### Search over share of Mg replaced by Li for the linear thermal expansion coefficient at 300 K of MgAg (CsCl type)

For MgAg (CsCl type), the share of Mg replaced by Li is sought at which the linear thermal expansion coefficient at 300 K equals 22.0 ×10⁻⁶/K to within 0.5 ×10⁻⁶/K. The runs are done with PBEsol in VASP 6.6.1. The available settings are limited to 0, 33.3, 66.7 and 100 %.

The run at 33.3 % comes first and gives 23.0 ×10⁻⁶/K. The value is above the target. To find the direction, a second run is made at 66.7 %, giving 27.0 ×10⁻⁶/K.

Because the last change moved away from the target, the next run goes to 0 % and yields 20.6 ×10⁻⁶/K. Settings 0 % and 33.3 % are next to each other and their results enclose the target of 22.0 ×10⁻⁶/K. Neither is close enough. The closer of the two is 33.3 %, at 23.0 ×10⁻⁶/K. On a straight line between them, the target lies near 19 %.